The question is at which biaxial strain in the (0001) plane the volume per atom of In2BiSb (R3m) reaches 37.056 Å³, within 0.070 Å³. Calculations with PBEsol in VASP provide the answer. Only the settings -1.6, -0.8, 0, +0.8 and +1.6 % can be examined, as the runs are restricted to these values.

Starting at 0 %, the calculation gives 36.268 Å³. It is known that stretching a crystal usually gives it more volume. As the result so far was too low, the search continued with +0.8 %, yielding 36.641 Å³. From the last two runs, a linear estimate puts the target at roughly +1.69 %. The closest setting that can be used is +1.6 %, where the value is 37.021 Å³. That result falls within the tolerance, which brought the search to an end.